Using the unnamed code with r2SCAN, we calculate the elastic constant C12 of 10 crystals of space group F-43m, one at a time, looking for a value of 118.3 GPa within 6.0 GPa.

Earlier calculations have already provided the mean nearest-neighbour distance for all the candidates, which are listed here.

| candidate | mean nearest-neighbour distance (Å) |
|---|---|
| Si7Ge8Sn | 2.414 |
| Mg4SiSnO8 | 1.867 |
| TaAgPtRu | 2.734 |
| TiNbRhMo | 2.730 |
| LiScCo4Se8 | 2.420 |
| TaAlWMo | 2.750 |
| Mg4SiGeO8 | 1.812 |
| Li2PtSb | 2.732 |
| AlNiWMo | 2.640 |
| SnSiO4 | 1.657 |

Previous work on crystals of space group F-43m shows that a larger mean nearest-neighbour distance mostly comes with a higher elastic constant C12, which gives us a sensible order in which to try the candidates. Our first candidate, SnSiO4, gives 108.7 GPa. The value lies below the target, and the next choice is therefore Mg4SiGeO8, with a larger mean nearest-neighbour distance of 1.812 Å. Its result is 116.5 GPa. This crystal meets the requirement, so no further candidates need to be checked.